Here, 13 crystals that contain molybdenum are candidates. One of them should have an effective hole mass of 0.792 mₑ, within 0.010 mₑ. The candidates are calculated one by one with r2SCAN+rVV10, using VASP. For the structures, an earlier relaxation with PBE+D3(BJ) was used.

Earlier calculations give the following values of minimum direct gap for the candidates.

| candidate | structure | minimum direct gap (eV) |
|---|---|---|
| Mo2Se3S | Cm | 1.404 |
| MoS2 | P6_3/mmc | 1.822 |
| W2MoSe2S4 | Cm | 1.546 |
| WMo3S8 | Imm2 | 1.632 |
| Mo4TeSe7 | Pm | 1.089 |
| Mo2TeS3 | Imm2 | 0.711 |
| MoTeSe | R3m | 1.433 |
| WMoS4 | R3m | 1.683 |
| Mo2TeSeS2 | Pm | 1.192 |
| Mo2Se3S | P3m1 | 1.306 |
| W3MoSe8 | Imm2 | 1.327 |
| WMo2Se3S3 | Cm | 1.451 |
| W2Mo2SeS7 | Cm | 1.432 |

It has been found for crystals that contain molybdenum that, where the minimum direct gap is larger, the effective hole mass is mostly smaller. This guides the search.

The search begins with Mo4TeSe7. It gives 0.949 mₑ. The value is too high. The next candidate, Mo2TeSeS2, has a larger minimum direct gap (1.192 eV). For it, 0.967 mₑ is obtained. The result for Mo2TeSeS2 does not follow the rule of thumb. It is further from the target. More than the minimum direct gap must matter. The search continues. Since the result is too high, Mo2Se3S (P3m1) is chosen next for its larger minimum direct gap of 1.306 eV, and it gives 0.832 mₑ. The last two results are joined by a straight line. It meets the target near a minimum direct gap of 1.340 eV. So W3MoSe8 is taken, at 1.327 eV, and gives 0.812 mₑ. The result is too high. A larger minimum direct gap is therefore sought. Mo2Se3S (Cm) is chosen (1.404 eV), and it gives 0.799 mₑ. This is the crystal that was looked for, and the search ends.